Which of 8 crystals of three elements has a band gap of 2.22 eV, within 0.10 eV, is determined by calculating the band gap for one candidate at a time with PBE0-1/3 in VASP. Structural relaxation had been carried out separately, with HSE06, prior to these calculations. Known values of mean atomic mass for all candidates are given in the following table.

```
candidate	mean atomic mass (u)
Sc5GaN6 (C2/m)	31.55
Na2LiSb (Heusler)	43.67
Mg5HgO6 (P-6m2)	34.84
Mg5ZnO6 (P-6m2)	23.57
Mg5CdO6 (P-6m2)	27.49
NaLi2Sb (Heusler)	39.66
Na5LiSb2 (P4/mmm)	45.68
In2Ge2O7 (C2/m)	44.26
```

For crystals of three elements, earlier results indicate that the band gap is mostly smaller where the mean atomic mass is higher. Candidates are chosen accordingly.

1. For Na2LiSb, the first candidate, a band gap of 2.11 eV is obtained.
2. As the last value lies below the target, NaLi2Sb, with a lower mean atomic mass of 39.66 u, follows. It yields 2.20 eV.

This result is close enough to 2.22 eV, and the crystal is taken as the one sought. In total, two runs were made.